This workflow looks for the biaxial strain in the (110) plane that brings the density of LiCu3 (I4/mmm) to 6.848 g/cm³, with a tolerance of 0.006 g/cm³. The calculations use PBE in VASP. Calculations are possible at -1.5, -1, -0.5 and 0 %. Settings in between these values are not covered.

The search starts at 0 %, where the result is 6.771 g/cm³. So far the value is too low. It is known that stretching a crystal usually lowers its density, and this points to -0.5 % as the next setting. The run there returns 6.813 g/cm³. The last two results define a straight line that reaches the target at about -0.92 %. Since the closest setting available is -1 %, the next run uses it and gives 6.851 g/cm³. This result is within the tolerance, so the search ends here.